Among 13 crystals of space group I4_1/amd, one with an electronic permittivity of 4.82, within 0.20, is wanted. The calculations are done with r2SCAN+D3(BJ) in the unnamed code, candidate by candidate.

Earlier calculations give the minimum direct gap for every candidate, as shown in the following table.

```
candidate	minimum direct gap (eV)
ZrO2	4.718
TaBO4	4.110
NbBO4	3.172
ZrSiO4	5.512
AuBr	2.139
HfSiSe4	1.342
TiO2	2.876
HfSiS4	2.244
HfSiO4	6.409
BaCu2O2	1.593
BSbO4	2.541
PaYO4	3.420
ThGeO4	4.897
```

We can narrow the search with a trend seen in earlier results for crystals of space group I4_1/amd: those with a larger minimum direct gap mostly have a lower electronic permittivity.

The first candidate is BaCu2O2, with an electronic permittivity of 5.60.

Since the result is above the target, we look for a larger minimum direct gap. HfSiS4, at 2.244 eV, gives 7.58.

For HfSiS4, the value moved away from the target, contrary to the rule of thumb. This shows that the minimum direct gap does not decide everything, and we continue. Since the result is above the target, we look for a larger minimum direct gap. ThGeO4, at 4.897 eV, gives 3.72.

Drawing a straight line through the previous two points, the target should be near a minimum direct gap of 4.141 eV. The nearest remaining candidate is TaBO4, at 4.110 eV, which gives 4.78.

This result meets the tolerance, so this crystal is the one we wanted.